**Searching crystals of four elements for a chosen formation energy**

We looked among 10 crystals of four elements for one whose formation energy came to -2.615 eV/atom, within 0.100 eV/atom, calculating one candidate after another with PBE in VASP. For each candidate, the mean atomic mass was known beforehand:

```json
[
  {"candidate": "K2InNiP2", "structure": "Cmce", "mean atomic mass (u)": 52.28},
  {"candidate": "Ca2TiGeO6", "structure": "R3", "mean atomic mass (u)": 29.66},
  {"candidate": "Zn2SiGeP4", "structure": "I-4", "mean atomic mass (u)": 44.42},
  {"candidate": "Li2ScVRh4", "structure": "R-3m", "mean atomic mass (u)": 65.18},
  {"candidate": "Y4CdAs4S", "structure": "R3m", "mean atomic mass (u)": 79.98},
  {"candidate": "GaIn2BSb4", "structure": "Pm", "mean atomic mass (u)": 99.65},
  {"candidate": "CoRh4Pb2P", "structure": "Pbam", "mean atomic mass (u)": 114.49},
  {"candidate": "DyHoFeSn2", "structure": "C2/m", "mean atomic mass (u)": 124.14},
  {"candidate": "Sc3Zn2GaO8", "structure": "Cm", "mean atomic mass (u)": 33.10},
  {"candidate": "AlGa2In2As5", "structure": "Cm", "mean atomic mass (u)": 77.07}
]
```

Previous calculations on crystals of four elements had shown a tendency for the formation energy to be higher when the mean atomic mass was higher. That tendency guided which candidate came next.

First came K2InNiP2, and its formation energy turned out to be -0.260 eV/atom. That was too high, so the next candidate had a lower mean atomic mass: Ca2TiGeO6, with 29.66 u. It gave -2.675 eV/atom. With that result, the search had found its crystal after two runs.